### Locating a wanted maximum zone-centre phonon frequency without LO shift among crystals that contain silicon

Among 13 crystals that contain silicon, one with a maximum zone-centre phonon frequency without LO shift of 1069.1 cm⁻¹ within 30.0 cm⁻¹ is the goal. We compute the maximum zone-centre phonon frequency without LO shift candidate by candidate with PBEsol in Quantum ESPRESSO. Previous calculations fix the mean nearest-neighbour distance of every candidate. The table below gathers these results.

```
candidate           mean nearest-neighbour distance (Å)
SiC3 (P-4m2)                                     1.6851
Si2BP (I-42d)                                    2.0787
TiSi2 (Cmcm)                                     2.4854
SiGe (Pmma)                                      2.3918
CaNi2Si2 (I4/mmm)                                2.4356
SiGe (zinc blende)                               2.3977
Si4SnC5 (I-4)                                    1.9125
TiSiN2O (Cc)                                     1.7105
ZrSiO4 (I4_1/amd)                                1.7142
SiGeO4 (P-42_1m)                                 1.7937
PdSi2 (I4/mcm)                                   2.4471
BaAlSi (P-6m2)                                   2.8309
SiGeO4 (C222_1)                                  1.6487
```

The search draws on a trend among crystals that contain silicon: in earlier results, those with a larger mean nearest-neighbour distance mostly show a lower maximum zone-centre phonon frequency without LO shift. The search starts with BaAlSi, whose maximum zone-centre phonon frequency without LO shift comes out at 416.7 cm⁻¹. Too low, so we pick a crystal with a smaller mean nearest-neighbour distance. The choice is Si4SnC5, at 1.9125 Å, which gives 818.0 cm⁻¹. That is too low, so the next candidate has a smaller mean nearest-neighbour distance: SiGeO4 (C222_1), at 1.6487 Å. It gives 1094.2 cm⁻¹. This matches the target of 1069.1 cm⁻¹, and the search stops after three runs.